At which pressure does the mean nearest-neighbour distance of Cd2AsI (P-6m2) reach 2.870 Å, within 0.002 Å? We answer this with calculations using PBEsol in GPAW 26.7.0. Only a fixed set of settings is available. These are 0, 0.5, 1 and 2 GPa.

At 1 GPa, the first run gives 2.862 Å. The last result was too low. The next step follows from the fact that pressure usually brings the atoms closer together. We therefore try 0 GPa. The run gives 2.880 Å.

The last two runs give a linear estimate of about 0.56 GPa. The nearest available setting is 0.5 GPa. There we get 2.870 Å. This result matches 2.870 Å within the tolerance. So the search is complete.